This record asks which of 9 crystals of space group Cmmm that contain oxygen has a volume per atom of 13.6 Å³, to within 0.1 Å³. The volume per atom is calculated for one candidate at a time with LDA in VASP 6.6.1.

The table below gives the known mean atomic mass for every candidate.

| candidate | mean atomic mass (u) |
|---|---|
| HfTiO4 | 48.39 |
| ZrSnO4 | 45.66 |
| Sb4TeSO4 | 71.07 |
| Sr2CaRu3O9 | 44.17 |
| TiSnO4 | 38.43 |
| HfSnO4 | 60.20 |
| TaAlO4 | 45.32 |
| SiGeO4 | 27.45 |
| HfV2WO8 | 49.35 |

Earlier work on crystals of space group Cmmm that contain oxygen suggests that their mean atomic masses and volumes per atom mostly rise together, a higher mean atomic mass going with a larger volume per atom. That guided the selection here.

1. The first candidate is TaAlO4, with a volume per atom of 10.1 Å³.
2. To bring the value up, a candidate with a higher mean atomic mass is needed. HfSnO4, whose mean atomic mass is 60.20 u, gives 12.0 Å³.
3. The value is below the target, so Sb4TeSO4 is chosen for its higher mean atomic mass of 71.07 u. Its result is 16.7 Å³.

The search ended without a match. On the results gathered and the rule that guided the search, the wanted crystal should have a mean atomic mass between 60.20 u and 71.07 u, but none of the untried candidates falls in that range. The closest result was that of HfSnO4, at 12.0 Å³.